Objective: an ionisation energy of 5.31 eV ± 0.04 eV among 10 films that contain aluminium. Method: LDA in VASP, one candidate per run. Structures used here come from an earlier relaxation with PBEsol.

Starting point: band gap per candidate, from earlier calculations.

```
candidate          crystal structure    film  band gap (eV)
AlBSbAs(11-20)                  P3m1   7.5 Å           0.20
AlIn2P3(100)                   I-4m2   8.1 Å           1.17
AlN(10-10)                  wurtzite  16.2 Å           2.77
Al3As2P(100)                   I-4m2   6.0 Å           0.25
GaAlAs2(11-20)                   R3m  16.0 Å           0.84
Al3AsP2(11-20)                  P3m1   5.9 Å           0.29
AlAgSeS(010)                      Cc  12.2 Å           1.64
AlInCu2O4(11-20)               P-3m1   7.7 Å           0.41
AlGaInAs3(11-20)                P3m1   8.2 Å           1.02
AlGa2In2P5(11-20)                R3m   7.9 Å           1.21
```

Among films that contain aluminium, a larger band gap has mostly gone with a higher ionisation energy in earlier results, and the search uses this to choose the next candidate.

The search begins with AlIn2P3(100), for which the result is 5.52 eV.

This is too high, so a crystal with a smaller band gap is next: GaAlAs2(11-20), with 0.84 eV. It gives 5.30 eV.

This crystal meets the target, and no further candidates need to be checked.